# Search among crystals of space group I-4 for a given transverse speed of sound

Which of 11 crystals of space group I-4 has a transverse speed of sound of 1.847 km/s within 0.040 km/s is determined by WC calculations in SIESTA 5.4.2, one candidate at a time. From earlier calculations, the candidates have the following mean nearest-neighbour distances.

| candidate | mean nearest-neighbour distance (Å) |
|---|---|
| GaInAg2Te4 | 2.7085 |
| Li2LuYF8 | 1.9648 |
| AlGaAg2Te4 | 2.6676 |
| MgHgPb2As4 | 2.6651 |
| InTlAg2S4 | 2.5134 |
| GaInHgTe4 | 2.7159 |
| ZnCdSn2Sb4 | 2.7279 |
| MgCdSi2As4 | 2.4442 |
| ZnCu2SiS4 | 2.2128 |
| Al2CuAuSe4 | 2.4444 |
| MgHgSn2As4 | 2.6370 |

Earlier results for crystals of space group I-4 show that those with a larger mean nearest-neighbour distance mostly have a lower transverse speed of sound, which guides the choice. The transverse speed of sound of Li2LuYF8, the first candidate, comes out as 2.314 km/s. The value is above the target. A candidate with a larger mean nearest-neighbour distance, MgCdSi2As4 at 2.4442 Å, gives 2.617 km/s. MgCdSi2As4 takes the result further from the target, contrary to expectation from its mean nearest-neighbour distance. Other factors matter, and the search continues. Since the value exceeds the target, ZnCdSn2Sb4 follows, with a larger mean nearest-neighbour distance (2.7279 Å) and a result of 1.861 km/s. This crystal satisfies the target within tolerance and is the one sought.